Among 9 germanium-doped crystals, I searched for one whose substitution energy is 3.293 eV to within 0.200 eV. Each candidate was calculated separately with PBEsol in VASP 6.6.1.

I start from the distance to the site's neighbours of the candidates, which earlier calculations have already determined. The values are listed below.

| candidate | crystal structure | defect | mean distance to neighbours (Å) |
|---|---|---|---|
| CaCuP | P6_3/mmc | Ge-doped, cell of 24 atoms | 2.361 |
| AlBSb2 | P-4m2 | Ge-doped, cell of 32 atoms | 2.734 |
| AlGaInP3 | Imm2 | Ge-doped, cell of 30 atoms | 2.510 |
| HfTiN2 | Pmmn | Ge-doped, cell of 32 atoms | 2.181 |
| Zr2InN | P6_3/mmc | Ge-doped, cell of 32 atoms | 3.140 |
| P3N5 | Imm2 | Ge-doped, cell of 32 atoms | 1.796 |
| Al3GaO6 | R3 | Ge-doped, cell of 40 atoms | 2.080 |
| ZnO | zinc blende | Ge-doped, cell of 32 atoms | 1.905 |
| Al3Cu2Ir | Cmmm | Ge-doped, cell of 24 atoms | 2.770 |

Earlier results for germanium-doped crystals show that those with a larger distance to the site's neighbours mostly have a lower substitution energy. I use this to guide the choice.

Starting candidate: Ge-doped Al3Cu2Ir, result 1.464 eV. To bring the value up, I picked Ge-doped CaCuP, with a smaller distance to the site's neighbours (2.361 Å), and got 1.312 eV. For Ge-doped CaCuP the value moved the wrong way, so the distance to the site's neighbours is only a rough guide. The search continued. Since the value falls short of the target, I took Ge-doped ZnO, whose distance to the site's neighbours is smaller at 1.905 Å. The result was 1.257 eV. Against the rule of thumb, Ge-doped ZnO moved away from the target. Since the distance to the site's neighbours does not decide everything, I carried on. Since the value falls short of the target, I took Ge-doped P3N5, whose distance to the site's neighbours is smaller at 1.796 Å. The result was 3.430 eV. With this result inside the tolerance, I have found the crystal, after four runs.